# Locating, among crystals of space group C222 that contain germanium, a crystal of given lattice parameter c

Among 8 crystals of space group C222 that contain germanium, I looked for one with a lattice parameter c of 6.73 Å within 0.03 Å, calculating the lattice parameter c with LDA in SIESTA 5.4.2 for one candidate at a time. I list below the mean atomic mass of each candidate, which is known in advance.

| candidate | mean atomic mass (u) |
|---|---|
| Ta2NbGe6 | 99 |
| Ge2SnO6 | 40 |
| Ge2Se6C | 70 |
| Zr2NbGe6 | 79 |
| Ti2NbGe6 | 69 |
| NbMo2Ge6 | 80 |
| Ge2BiSb3Se8 | 97 |
| Si2GeO6 | 25 |

For crystals of space group C222 that contain germanium, previous results indicate that the lattice parameter c is mostly larger when the mean atomic mass is higher. This guided my selection.

I started the search with Ge2SnO6, whose lattice parameter c came out as 6.21 Å.

Since the result is below the target, the next candidate was Ti2NbGe6, with a higher mean atomic mass of 69 u. This gave 6.72 Å.

This crystal is therefore the one I was looking for.